# Which share of Se replaced by S gives TaSe2 (CdI2 type) the density we want

I ran LDA in SIESTA 5.4.2 to find the share of Se replaced by S at which TaSe2 (CdI2 type) reaches a density of 7.7 g/cm³. The tolerance was 0.1 g/cm³. The settings available to me are 0, 25, 50, 75 and 100 %, and nothing in between.

Starting at 75 %, I got 8.1 g/cm³. The value is above the target. With a single run the direction is unclear, so I tried 50 %. That gives 8.5 g/cm³.

From the last two runs, a linear estimate gives about 100 %. The closest available choice is 100 %. The result there is 7.7 g/cm³. This one is within the tolerance. The search is finished.

Below are all the runs I just described, in the order they were made.

```
share replaced (%)	density (g/cm³)
75	8.1
50	8.5
100	7.7
```